Adjusting thickness of a film with (100) faces to reach a target mean nearest-neighbour distance for GeO2 (rutile)

Goal: a mean nearest-neighbour distance of 1.8636 Å for GeO2 (rutile), within 0.0020 Å, by adjusting the thickness of a film with (100) faces. All runs use PBEsol in the unnamed plane-wave code. Calculations can be run at 4.4, 8.9, 13.3 and 17.7 Å, but not at values in between or beyond these.

At 17.7 Å, the first calculation yields 1.8691 Å. Because the first run, at the end of the range, gave a value that was too high, I could only move in one direction. I chose 13.3 Å and obtained 1.8636 Å. The search is complete after two runs, as the result falls within the tolerance.